Question: which pressure gives Si7Sn (R3) a maximum zone-centre phonon frequency without LO shift of 481.37 cm⁻¹, to within 2.00 cm⁻¹? Runs with UPET at the PET-OMat-S level settle it. We can run at 0, 1.5, 3, 4.5 and 6 GPa and at no other setting.

The run at 1.5 GPa comes first and gives 471.37 cm⁻¹. Since the value is too low and one run leaves the direction open, we test 3 GPa and get 481.91 cm⁻¹.

After two runs, 3 GPa gives 481.91 cm⁻¹, which meets the target. By interpolation, the value 481.37 cm⁻¹ itself lies at about 2.92 GPa.